The question was at which biaxial strain in the (001) plane the volume per atom of Si3C5 (P-43m) would be 9.571 Å³, with a tolerance of 0.010 Å³. It was answered by runs with GFN1-xTB in tblite 0.8.0. At no setting other than -2.25, -1.5, -0.75 and 0 % was a run possible.

Starting at 0 %, the calculation returned 9.653 Å³. The result up to this point was too high. Because stretching a crystal usually gives it more volume, the setting was changed to -0.75 %. This gave 9.567 Å³. This lay within the tolerance, and no further settings were tried. Interpolation between the runs placed the exact value of 9.571 Å³ at roughly -0.715 %.